# Finding a crystal with a target defect formation energy among copper interstitials in crystals that contain arsenic

We search 10 copper interstitials in crystals that contain arsenic for a defect formation energy of 1.375 eV, within 0.040 eV, and calculate the defect formation energy for one candidate at a time with PBEsol in the unnamed plane-wave code. The following table shows the maximum shift of a host atom of the candidates, which earlier calculations provide.

```
candidate	crystal structure	defect	max. shift of a host atom (Å)
Al2GaAs2P	Cm	Cu interstitial, cell of 37 atoms	0.1
Al4AsP3	Amm2	Cu interstitial, cell of 33 atoms	0.1
Al4Ga3AsP6	R3m	Cu interstitial, cell of 57 atoms	0.1
Ba3AlAs3	Cmce	Cu interstitial, cell of 29 atoms	0.7
GaIn3Sb2As2	Pm	Cu interstitial, cell of 33 atoms	0.5
BaCuAs	P6_3/mmc	Cu interstitial, cell of 25 atoms	0.5
Cd2AsP3	C2	Cu interstitial, cell of 25 atoms	2.6
Al5Ga2InAs2P6	P1	Cu interstitial, cell of 33 atoms	0.1
Ga2AsP	Cm	Cu interstitial, −0.75% biaxial strain in the (11-20) plane, cell of 37 atoms	0.1
CaMgZn4As4	P2/m	Cu interstitial, cell of 31 atoms	0.6
```

Among copper interstitials in crystals that contain arsenic, a larger maximum shift of a host atom mostly goes with a lower defect formation energy, according to earlier results. This guides which candidate I pick next. Our first calculation treats the Cu interstitial in Cd2AsP3 and gives a defect formation energy of 0.962 eV. Because the result is too low, we move to a smaller maximum shift of a host atom and choose the Cu interstitial in Ba3AlAs3 (0.7 Å). Its result is 1.002 eV. To raise the result, we look for a crystal with a smaller maximum shift of a host atom. The Cu interstitial in Al2GaAs2P, at 0.1 Å, gives 1.767 eV. With the result above the target, we turn to a larger maximum shift of a host atom. The candidate the Cu interstitial in CaMgZn4As4 has a maximum shift of a host atom of 0.6 Å and gives 1.378 eV. This matches 1.375 eV within the tolerance, so the search ends here after four runs.